## Searching crystals of space group P-4m2 for a target band gap

This part of the data set looks for a crystal among 11 crystals of space group P-4m2 whose band gap is 1.90 eV, to within 0.10 eV. Candidates are calculated one after the other with TASK in GPAW 26.7.0. Structural relaxation was done in a separate, earlier step with PBE, and the values here were computed on the resulting structures.

The known mean atomic masses of the candidates are given in the table that follows.

```
candidate,mean atomic mass (u)
GaAlP2,39.7
Mg2TeS,52.1
ZnCdTe2,108.2
GaInAsP,72.6
Zr2HfSiO8,43.1
GaAlN2,31.2
Zn2TeS,72.6
GaAlAs2,61.6
Ti2NiPtSi2,67.6
SiGe3,61.5
GaAlSb2,85.1
```

For crystals of space group P-4m2, earlier results show that the mean atomic mass and the band gap mostly move in opposite directions, with a higher mean atomic mass usually meaning a smaller band gap. This pattern guided which candidates were tried.

Calculating GaAlN2 first yields a band gap of 3.94 eV.

Being above the target, this calls for a higher mean atomic mass. The next candidate is therefore GaInAsP, whose mean atomic mass of 72.6 u leads to 1.27 eV.

Drawing a straight line through the two most recent results places the target near a mean atomic mass of 62.8 u. The nearest remaining candidate is GaAlAs2 (61.6 u), which yields 1.87 eV.

With this the search ended, since this crystal meets the target of 1.90 eV, after three runs in total.